The following question is considered: at which pressure is a maximum zone-centre phonon frequency without LO shift of 757.53 cm⁻¹ obtained for SrAs2O6 (P-31m), within 2.00 cm⁻¹? It is answered by calculations with LDA in VASP. The settings open to calculation are restricted to 0, 2, 4 and 8 GPa.

The starting point is 0 GPa, for which 743.41 cm⁻¹ is found.
The first run was made at the outermost setting available, and the value it gave lies below the target. Only settings on one side therefore remain, and the next run is made at 4 GPa, which gives 763.45 cm⁻¹.
From a straight line through the two most recent results, the target is expected at about 2.8 GPa. At 2 GPa, the closest setting available, 753.54 cm⁻¹ is obtained.
Between 2 GPa and 4 GPa, which are adjacent among the available settings, the result passes through the target of 757.53 cm⁻¹. Neither setting, however, gives a value within the tolerance. The nearest value, 753.54 cm⁻¹, is found at 2 GPa, and a straight line between the two results meets the target at about 2.8 GPa.

The following table records all of the runs described above, in chronological order.

<table>
<tr><th>pressure (GPa)</th><th>max. phonon at Γ, no LO shift (cm⁻¹)</th></tr>
<tr><td>0</td><td>743.41</td></tr>
<tr><td>4</td><td>763.45</td></tr>
<tr><td>2</td><td>753.54</td></tr>
</table>